# The thickness of a film with (11-20) faces at which ZnCdTe2 (P3m1) attains a given band gap

To determine the thickness of a film with (11-20) faces at which ZnCdTe2 (P3m1) attains a band gap of 2.302 eV, within 0.020 eV, a series of r2SCAN calculations was carried out in VASP 6.6.1. Only the settings 6.6, 8.8, 11 and 13.3 Å can be examined, as the runs are restricted to these values.

The search begins at 13.3 Å, where the value is 1.931 eV. With the first run placed at one end of the range of settings and its result too low, the remaining candidates all lay on one side, and the following run, at 8.8 Å, gave 2.244 eV. Since the change was in the right direction but too small, a run at 6.6 Å follows, which gives 2.305 eV. This is close enough to the target of 2.302 eV, and the search ended after three runs.